We are looking for a crystal among 8 films that contain indium with a surface energy of 0.892 J/m², give or take 0.070 J/m². Each candidate is calculated in turn with PBEsol in VASP 6.6.1. Earlier calculations give the mean nearest-neighbour distance for each candidate:

| candidate | crystal structure | film | mean nearest-neighbour distance (Å) |
|---|---|---|---|
| Al6In(100) | C2/m | 14.2 Å | 2.79 |
| InAlN2(11-20) | R3m | 4.9 Å | 1.90 |
| InBi(110) | zinc blende | 11.9 Å | 2.90 |
| GaIn3N4(010) | Cm | 3.4 Å | 1.95 |
| Sc4AlInN6(010) | C2/m | 9.4 Å | 2.07 |
| CsInSe3(100) | P2_1/c | 8.0 Å | 2.72 |
| Ga2InP3(010) | Imm2 | 11.8 Å | 2.37 |
| YScIn2N4(11-20) | R-3m | 5.0 Å | 2.21 |

Among films that contain indium, a larger mean nearest-neighbour distance has mostly gone together with a lower surface energy in earlier results, which helps guide the choice here.

Our first calculation is for InBi(110). The result is 0.330 J/m². That is too low, so we pick a crystal with a smaller mean nearest-neighbour distance next: CsInSe3(100), whose mean nearest-neighbour distance is 2.72 Å. It gives 0.081 J/m². CsInSe3(100) does not follow the rule of thumb: its result moved away from the target. So the mean nearest-neighbour distance is not everything, and we continue. To bring the value up, we choose a crystal with a smaller mean nearest-neighbour distance, namely YScIn2N4(11-20) (2.21 Å). The result is 2.205 J/m². That is too high, so we pick a crystal with a larger mean nearest-neighbour distance next: Ga2InP3(010), whose mean nearest-neighbour distance is 2.37 Å. It gives 0.830 J/m². With 0.830 J/m², Ga2InP3(010) is within range of 0.892 J/m². The search needed four runs.